Among 15 crystals that contain tellurium, the aim is to find one with a longitudinal speed of sound of 3.444 km/s, within 0.090 km/s, calculating one candidate at a time with PET-OMAD-S in UPET.

From earlier calculations, the volume per atom is available for every candidate. These values appear in the table that follows.

| candidate | volume per atom (Å³) |
|---|---|
| Mg2Hg2Te3Se (Fmm2) | 32.2 |
| HgPb2TeS2 (P3m1) | 30.1 |
| AlInCu2Te4 (I-4) | 28.3 |
| LiYTe2 (R-3m) | 27.5 |
| Ca2Mg4Te3S3 (C2/m) | 23.5 |
| InTlTe2 (I4/mcm) | 31.5 |
| Mg4Te2SeS (Cm) | 28.5 |
| Mg2TeS (Cm) | 27.4 |
| Be2TeSe (P-4m2) | 19.4 |
| NiTe (NiAs type) | 17.9 |
| RbInTe2 (I4/mcm) | 35.2 |
| AgTeSe2 (I4/mmm) | 22.7 |
| Cd3SnTe4 (Imma) | 27.8 |
| Zn3HgTe4 (P-43m) | 29.6 |
| MgGeTeSe (P4/mmm) | 23.3 |

Within crystals that contain tellurium, earlier results show that the longitudinal speed of sound is mostly lower where the volume per atom is larger. This tendency guides the selection.

With Mg2Hg2Te3Se as the first candidate, the result is 3.011 km/s.

With the value too low, Zn3HgTe4 follows, having a smaller volume per atom of 29.6 Å³. It gives 3.408 km/s.

Here the tolerance is met, and this crystal is the one that was looked for.